TaMo2N3 (P-3m1): finding the pressure that gives the wanted lattice parameter a

We look for the pressure at which the lattice parameter a of TaMo2N3 (P-3m1) reaches 3.095 Å, within 0.001 Å, and answer this with PBEsol calculations in VASP. At present the workflow accepts just the settings 0, 3, 6 and 9 GPa.

The first run, at 9 GPa, gives 3.073 Å. The current value is too low, and pressure usually shortens the lattice parameters. The next run therefore uses 3 GPa and returns 3.088 Å. A linear estimate from the last two runs puts the target near 0.2 GPa. We run the nearest available setting, 0 GPa, and get 3.096 Å. That meets the tolerance, and the search for 3.095 Å ends here.